# Choosing pressure to set the density of Li2TaNbO6 (P4/m)

I search for the pressure that brings the density of Li2TaNbO6 (P4/m) to 5.800 g/cm³ ± 0.010 g/cm³, calculating with PBEsol in VASP 6.6.1. I can run calculations only at the following settings: 0, 2, 4, 6 and 8 GPa.

Starting at 0 GPa, I get 5.656 g/cm³. My current result is too low, and pressure raises the density. I therefore chose 4 GPa and obtained 5.798 g/cm³. This result lies within the tolerance of the target, and I stop after two runs.